## Search for the biaxial strain in the (100) plane that gives HfTiPb2O6 (I4mm) a target volume per atom

The search concerns HfTiPb2O6 (I4mm): which biaxial strain in the (100) plane gives a volume per atom of 12.501 Å³, within 0.030 Å³? It is carried out with PET-OMAD-S+D3(BJ) in UPET 0.3.1. The available settings are limited to -2, -1, 0, +1 and +2 %.

First, 0 % is tried, giving 12.826 Å³. So far the result is too high. It is known that stretching a crystal usually gives it more volume. The next setting was therefore -1 %, which gave 12.668 Å³. A straight line through the two latest results meets the target at about -2.1 %. The setting -2 % is taken as nearest and gives 12.516 Å³. The target is reached within the tolerance, and the search is stopped.